Finding a crystal with a target ionisation energy among films that contain scandium

Among 9 films that contain scandium, find one with an ionisation energy of 4.0 eV (tolerance 0.1 eV). Calculations: PBEsol in VASP, one candidate per run.

Previous calculations provide the band gap for each candidate, listed below.

| candidate | crystal structure | film | band gap (eV) |
|---|---|---|---|
| Sc3AlInN5(010) | Cm | 4.5 Å | 1.8 |
| YSc3InN5(010) | Imm2 | 4.6 Å | 1.0 |
| Sc2InN3(10-10) | P-3m1 | 14.0 Å | 0.3 |
| ScGaHgO4(11-20) | R3m | 5.0 Å | 2.4 |
| Li2ScInO4(100) | I-4m2 | 10.6 Å | 2.6 |
| ScAlO3(11-20) | R3m | 11.2 Å | 3.9 |
| ScAlN2(11-20) | R-3m | 6.0 Å | 1.2 |
| NaLi2Sc3N3Cl3(010) | Cm | 10.0 Å | 2.5 |
| LiScS2(11-20) | P-6m2 | 13.0 Å | 1.4 |

Earlier results for films that contain scandium show that a larger band gap mostly goes with a higher ionisation energy, which guides the choice here.

I started with ScAlO3(11-20). Its ionisation energy comes out as 6.4 eV.

Too high. A smaller band gap should help, so Sc3AlInN5(010) (1.8 eV) comes next and yields 4.1 eV.

So this one matches 4.0 eV, and the search ends here.